### Screening of crystals of the Cu3Au type for a specified maximum zone-centre phonon frequency without LO shift

Which of the 11 crystals of the Cu3Au type has a maximum zone-centre phonon frequency without LO shift of 147.6 cm⁻¹, within 5.0 cm⁻¹? To answer this, candidates were calculated one after another with PBEsol in VASP 6.6.1. Earlier calculations provide the bulk modulus of each candidate. These are collected in the following table.

\begin{tabular}{lr}
\hline
candidate & bulk modulus (GPa) \\
\hline
CuMo3 & 251 \\
Pd3Ir & 249 \\
Ag3Sn & 101 \\
Cu3Ag & 151 \\
MnPt3 & 251 \\
Ti3Al & 120 \\
NaPb3 & 39 \\
NaBi3 & 46 \\
BaBi3 & 46 \\
TaRu3 & 307 \\
Pt3Pb & 205 \\
\hline
\end{tabular}

The selection relied on a trend seen in earlier results for crystals of the Cu3Au type, in which a higher bulk modulus usually accompanies a higher maximum zone-centre phonon frequency without LO shift.

1. The search started with Cu3Ag, yielding 232.6 cm⁻¹.
2. To lower the value, a candidate with a lower bulk modulus was selected. NaPb3, with 39 GPa, gave 144.8 cm⁻¹.

As the value lies within the tolerance, this is the crystal sought, found after two runs.